Question: at which biaxial strain in the (010) plane does the mean nearest-neighbour distance of ZrCl4 (P2/c) reach 2.398 Å, within 0.001 Å? Answered by calculations with PET-MAD-S 1.6+D3(BJ) in UPET 0.3.1. The admissible settings are -2.4, -1.2, 0, +1.2 and +2.4 %, and no others.

First result, at -2.4 %, is 2.388 Å. Result so far: too low. Known relation: stretching a crystal usually moves its atoms apart. Next setting accordingly: -1.2 %. Value: 2.392 Å. Right direction, too short. Next run at 0 %: 2.395 Å. Estimate (straight line, last two runs): +1.2 %. Available setting closest to it: +1.2 %, with 2.398 Å. This is within the tolerance, and the search ends.